To find the biaxial strain in the (0001) plane that brings the volume per atom of CoRu4 (R-3m) to 13.207 Å³ (within 0.050 Å³), I ran a series of PET-OMat-S calculations with UPET 0.3.1. Only the following settings are available for the runs: -2.4, -1.2, 0, +1.2 and +2.4 %.

Starting at 0 %, the run gives 13.312 Å³.

The value so far is too high. Since stretching a crystal usually gives it more volume, the next setting to try is -2.4 %, and that gives 12.810 Å³.

The target now lies between the results at -2.4 % and 0 %, so the next run is at -1.2 %, in between. It gives 13.061 Å³.

No setting hits the target. The neighbouring settings -1.2 % and 0 % give results on either side of 13.207 Å³, but neither is within the tolerance. The closer one is 0 %, with 13.312 Å³. A straight line between the two results reaches 13.207 Å³ at about -0.5 %.